### Which of the crystals of space group P3m1 has the wanted bulk modulus

There are 13 crystals of space group P3m1 to choose from. We want one whose bulk modulus is 151 GPa, within 4 GPa, and we calculate one candidate at a time with LDA in VASP. Before we begin, it helps to see what is known. Earlier calculations give the following mean nearest-neighbour distances for the candidates.

```
candidate	mean nearest-neighbour distance (Å)
In2CS	2.25
CdHgSeS	2.55
Al2GaSbP2	2.39
MgZn2O3	1.95
ScInN2	2.09
Al3Ga3As5P	2.41
Zn2CdSe3	2.44
Co2NiGe2	2.31
Zn2CdTe3	2.63
B6Sb5P	2.17
Zn2CdO3	1.97
MgHgSe2	2.58
Zn2CdS3	2.33
```

Among crystals of space group P3m1, a larger mean nearest-neighbour distance has mostly gone with a lower bulk modulus in earlier results. This helps us decide which candidate to try.

The first candidate is Zn2CdSe3, which gives 65 GPa. That is too low, so next we pick a crystal with a smaller mean nearest-neighbour distance: ScInN2, at 2.09 Å. It gives 148 GPa. This is within the tolerance of the target, so this crystal is the one we were looking for.